### Tuning the volume per atom of Al4In2Sb5N (P3m1) by pressure

Objective: find the pressure at which the volume per atom of Al4In2Sb5N (P3m1) reaches 25.824 Å³ within 0.100 Å³. Each run is a MACE-MPA-0 calculation in MACE 0.3.16. Runs are available only at the following settings: 0, 1.5, 3, 4.5 and 6 GPa.

The initial calculation at 4.5 GPa yields 26.436 Å³. Because pressure lowers the volume per atom, and the value obtained so far is too high, the search moves to 6 GPa. This run gives 25.882 Å³. This is within the tolerance, and the search ends.